**Screening crystals of space group Pmc2_1 for a target band gap**

Among 9 crystals of space group Pmc2_1, we look for one with a band gap within 0.10 eV of 1.40 eV. Calculations with r2SCAN in VASP 6.6.1 are run for one candidate at a time.

Below, each candidate is listed with its mean atomic mass, which is known beforehand.

```
candidate   mean atomic mass (u)
Ta2SiC                    100.50
PdRuGe2                    88.19
Zr2S3O                     49.10
Hf2SiGe                   114.42
GaAlP2                     39.66
GaAlN2                     31.18
CdTiO3                     41.65
GaAlAs2                    61.64
Mg3FeSi2O8                 22.35
```

In crystals of space group Pmc2_1, as earlier results show, the band gap is mostly smaller where the mean atomic mass is higher. This points to which candidate to take.

The search starts with Ta2SiC, which gives 0.00 eV. Too low. A lower mean atomic mass should help, so the next candidate is GaAlAs2, with a mean atomic mass of 61.64 u. It gives 1.39 eV. Its value matches the target of 1.40 eV within the tolerance, and the search stops after two runs.